This brief looks among 9 crystals of space group Fm-3m that contain chlorine for one with a refractive index of 1.79, with a tolerance of 0.01. Runs use PBEsol in VASP, one candidate at a time. Known band gaps from earlier calculations, one per candidate:

| candidate | band gap (eV) |
|---|---|
| Rb2PtCl6 | 1.8 |
| Rb2TiCl6 | 2.1 |
| K2LaAgCl6 | 3.1 |
| Rb2TeCl6 | 2.5 |
| Cs2AgSbCl6 | 1.1 |
| Cs2NaScCl6 | 4.0 |
| Cs2LiInCl6 | 2.9 |
| K2TiCl6 | 2.0 |
| Cs2AgBiCl6 | 1.6 |

Among crystals of space group Fm-3m that contain chlorine, a larger band gap has mostly gone with a lower refractive index in earlier results. This guides which candidate I try next.

1. First, Cs2NaScCl6: 1.74.
2. That is too low, so I turn to a crystal with a smaller band gap: K2LaAgCl6, at 3.1 eV. It gives 1.75.
3. Too low. I pick Rb2TeCl6, with a smaller band gap of 2.5 eV, and get 1.85.
4. The linear estimate from the last two runs is a band gap near 2.9 eV. The closest remaining candidate is Cs2LiInCl6, at 2.9 eV. It gives 1.79.

This crystal fits the requirement. Search complete.